### Finding a crystal with a target work function among films with (110) faces

Which of 15 films with (110) faces has a work function of 4.566 eV, within 0.050 eV? To answer this, we run PBEsol calculations in GPAW, one candidate at a time.

Earlier calculations supply the mean nearest-neighbour distance for all candidates, and I list them here.

| candidate | crystal structure | film | mean nearest-neighbour distance (Å) |
|---|---|---|---|
| SnAs(110) | – | 12 Å, Sn at the surface | 2.75 |
| ScTaB2(110) | Pmn2_1 | 8.4 Å | 2.07 |
| YAl(110) | CsCl type | 10.1 Å | 3.07 |
| AuSn(110) | P4/mmm | 19.5 Å | 2.95 |
| Au3Sn2Bi(110) | – | 15 Å, Bi at the surface | 2.99 |
| MoSi2(110) | I4/mmm | 9.0 Å | 2.54 |
| ZrAu2(110) | I4/mmm | 10.0 Å | 2.86 |
| Al(110) | fcc | 5.7 Å | 2.80 |
| Al2CoCu(110) | P4/mmm | 6.0 Å | 2.45 |
| Al3CoNi2(110) | P4/mmm | 4.0 Å | 2.46 |
| Fe2CoPd(110) | P4/mmm | 3.8 Å | 2.39 |
| TiAlCo2(110) | P4/mmm | 4.1 Å | 2.39 |
| NiRu(110) | P4/mmm | 5.4 Å | 2.50 |
| NiCuAgSn(110) | F-43m | 6.5 Å | 2.61 |
| LiIn(110) | CsCl type | 14.2 Å | 2.94 |

Earlier results show a trend for films with (110) faces. When their mean nearest-neighbour distance is larger, their work function is mostly smaller, so I let this guide the choice.

The first candidate is Al3CoNi2(110), and its work function is 4.781 eV.

To bring the result down, we look for a crystal with a larger mean nearest-neighbour distance. NiCuAgSn(110), at 2.61 Å, gives 4.645 eV.

The last two results suggest, by a straight line, a mean nearest-neighbour distance of about 2.70 Å for the target. Among the candidates left, SnAs(110) (2.75 Å) is nearest, and its result is 4.532 eV.

The result falls within the tolerance, so this is the crystal the search is after.